For BaO (rock salt), the share of O replaced by S was sought at which the density equals 4.705 g/cm³ to within 0.070 g/cm³, using MACE with MACE-MPA-0. Of all conceivable settings, runs are possible only at 0, 25, 50 and 75 %.

The first setting tested was 0 %, giving 5.828 g/cm³.

A value that was too high was obtained with the first run, which used an extreme setting. Settings on one side only are left to be tried. 25 % was run next and yielded 5.170 g/cm³.

A linear estimate from the last two results places the target near 43 %. The closest available setting is 50 %, which gave 4.731 g/cm³.

With this result inside the tolerance, the search was concluded after three runs.